Task: find which of 11 crystals that contain manganese has a longitudinal speed of sound of 6.07 km/s, within 0.10 km/s. The longitudinal speed of sound is calculated for one candidate at a time with r2SCAN in the unnamed code. The volume per atom of each candidate is known from earlier calculations and is listed below.

| candidate | structure | volume per atom (Å³) |
|---|---|---|
| MnB | I4_1/amd | 8.39 |
| MnFePt6 | Fm-3m | 14.82 |
| Mn3CdGe2 | P6/mmm | 17.45 |
| Mn3Cd2Re3Ge4 | Cmmm | 17.68 |
| RbMnF3 | cubic perovskite | 15.08 |
| Mn4GeTe5 | R-3m | 25.56 |
| TiMnCo4Sn2 | P4/mmm | 13.56 |
| MnCo2Sb | Heusler | 13.32 |
| MnNiSn | P6_3/mmc | 15.28 |
| Mn2SiGe | P2_1 | 12.65 |
| Mn2N | P-31m | 9.95 |

The choice of candidates follows a trend seen earlier for crystals that contain manganese. Where the volume per atom is larger, the longitudinal speed of sound is mostly lower.

The first candidate is MnFePt6. Its longitudinal speed of sound comes out as 4.43 km/s.

The result is too low. Mn2N, with a smaller volume per atom (9.95 Å³), follows and gives 7.35 km/s.

A straight line through the two latest points meets the target near a volume per atom of 12.08 Å³, so Mn2SiGe (12.65 Å³) is chosen. Result: 6.14 km/s.

This crystal meets the target, and no further candidates need to be checked.